The pressure is sought at which Ga2S3 (Imm2) has a lattice parameter b of 11.009 Å, to within 0.020 Å. The lattice parameter b is calculated with PET-OMAD-S using UPET 0.3.1. Runs can be performed at 0, 2, 4 and 6 GPa, and at no other setting.

At 4 GPa, the first run yields 10.722 Å. It is known that pressure usually shortens the lattice parameters. As the value was too low, the search moved to 2 GPa, and the result was 10.852 Å.

Linear estimation from the last two runs places the target near -0.4 GPa. The closest available setting, 0 GPa, gives 11.022 Å. This is within the tolerance, and the search was stopped after three runs.